Here is how I found the share of S replaced by Se at which WMo3S8 (Imm2) has a lattice parameter b of 24.729 Å, to within 0.070 Å. All runs were done with r2SCAN+D3(BJ) in the unnamed plane-wave code. The settings open to us are 0, 12.5, 50, 75 and 100 %, and no other values can be run.

My starting point was 12.5 %, and the result there was 24.936 Å. This was above the target, but with only one run I could not tell which direction to take, so I tried 0 % next and got 24.715 Å. Since this lies within the tolerance, the search was complete after two runs.